The pressure at which the mean nearest-neighbour distance of VFeC (P3m1) reaches 1.913 Å, within 0.001 Å, is sought here by calculations with PBEsol in VASP 6.6.1. The settings considered here are restricted to 0, 2, 4 and 8 GPa.

The search is begun at 0 GPa, where 1.928 Å is found. It is known that pressure usually brings the atoms closer together. With the current value too high, the calculation was therefore repeated at 4 GPa, which yielded 1.920 Å. A linear estimate from the last two runs places the target near 7.5 GPa. The closest setting available is 8 GPa, and it yields 1.913 Å. The result is therefore sufficiently close to the target of 1.913 Å, and no further runs were needed.

A complete list of the runs, arranged chronologically, is given in the following table.

\begin{tabular}{lr}
\hline
pressure (GPa) & mean nearest-neighbour distance (Å) \\
\hline
0 & 1.928 \\
4 & 1.920 \\
8 & 1.913 \\
\hline
\end{tabular}